## Which of the crystals that contain cobalt has the wanted degree of spin polarisation near the Fermi level

The task is to find, among 9 crystals that contain cobalt, one with a degree of spin polarisation near the Fermi level of 19 % within 3 %. Each candidate is calculated in turn with TPSS in VASP 6.6.1. The crystal structures were relaxed beforehand with another method, r2SCAN. The table gives the known mean atomic mass of the candidates:

```
candidate	mean atomic mass (u)
In2Co3Bi2 (C2/m)	117.8
Y3CoO6 (P-62m)	42.2
Ba2CoWO6 (Fm-3m)	61.3
CoNi2Pt3Si3 (I-4m2)	94.0
CoCu2Sn (Heusler)	76.2
La2TiCoO6 (Fm-3m)	48.1
Co4PtGe (P-6m2)	83.9
CoNi2Ir3Si3 (P3m1)	93.0
CoWPb2O6 (Fm-3m)	75.3
```

Guide for the choice: in earlier results for crystals that contain cobalt, the degree of spin polarisation near the Fermi level is mostly lower where the mean atomic mass is higher.

The search begins with CoCu2Sn, which gives 49 %.

To bring the value down, CoNi2Pt3Si3 is taken next, since its mean atomic mass is higher (94.0 u). The result is 12 %.

The straight line through the last two points meets the target at a mean atomic mass near 90.6 u. The candidate closest to this is CoNi2Ir3Si3 (93.0 u): 18 %.

Match found. The search is complete after three runs.